### Setting the work function of VWSe4 (single layer) by adjusting the biaxial strain in its plane

This search targets a work function of 5.405 eV (within 0.006 eV) for VWSe4 (single layer) by varying the biaxial strain in its plane. All runs use PBEsol in GPAW. The settings available to me were 0, +1, +2 and +4 %, and I have no results in between.

The initial run at 0 % gives a value of 5.391 eV. I began at an extreme of the setting range and obtained a value below the target. That left settings on one side only, and I continued with +1 %, which yielded 5.406 eV. The run at +1 % gives 5.406 eV and thus meets the target. In total, I needed two runs. An interpolation between the runs places exactly 5.405 eV near +0.93 %.